HfCl4 (P2/c): finding the biaxial strain in the (001) plane that gives the wanted density

To find the biaxial strain in the (001) plane at which the density of HfCl4 (P2/c) comes to 3.921 g/cm³, give or take 0.008 g/cm³, I did a series of PET-OMat-S+D3(BJ) runs in UPET. The only settings available for runs are -1.5, -0.75, 0, +0.75 and +1.5 %.

First run: 0 %, result 3.882 g/cm³. The result so far is too low. Since stretching a crystal usually lowers its density, I moved to -1.5 %, which gives 3.956 g/cm³. The linear estimate from the last two points is about -0.79 %. I ran the closest available setting, -0.75 %, and got 3.920 g/cm³. That is within the tolerance, so the search ends here.